For ZnO (zinc blende), the biaxial strain in the (001) plane is to be found at which the density comes to 5.683 g/cm³ ± 0.005 g/cm³. Each setting is calculated with PBEsol in VASP. The possible settings for a run are limited to -2, -1, 0, +1 and +2 %, so the answer has to be found among these values.

Starting at 0 %, the result is 5.706 g/cm³. The value so far is too high. Since stretching a crystal usually lowers its density, the next run moves to +2 %, which gives 5.665 g/cm³.

A straight line through the last two runs reaches the target at about +1.1 %. The nearest available setting is +1 %, which gives 5.683 g/cm³. This value satisfies the tolerance, so the protocol stops at this point.